Calculations with PBEsol in VASP search 15 crystals of space group R-3 for an elastic constant C12 of 129.84 GPa, within 6.00 GPa, one candidate at a time. The following table reports the formation energy of each candidate as known from earlier calculations.

| candidate | formation energy (eV/atom) |
|---|---|
| Al2O3 | -3.08 |
| NaPF6 | -2.78 |
| ZnSiO3 | -2.28 |
| MgHfB2O6 | -2.94 |
| LiBrF6 | -1.48 |
| LaMg2TaO6 | -2.99 |
| La2CdSiO6 | -2.86 |
| AlGaIn2O6 | -2.03 |
| MgCdC2O6 | -1.79 |
| La2ZrPbO6 | -2.98 |
| MgGeSe3 | -0.52 |
| Li8GeO6 | -1.95 |
| ScInBi2O6 | -1.93 |
| YScO3 | -3.63 |
| MgTiSe3 | -1.09 |

The search draws on a trend among crystals of space group R-3: in earlier results, those with a higher formation energy mostly show a lower elastic constant C12.

We begin with La2ZrPbO6 and obtain 108.58 GPa. That is too low, so the next candidate has a lower formation energy: Al2O3, at -3.08 eV/atom. It gives 127.92 GPa. With this result, the search has found the crystal it looks for.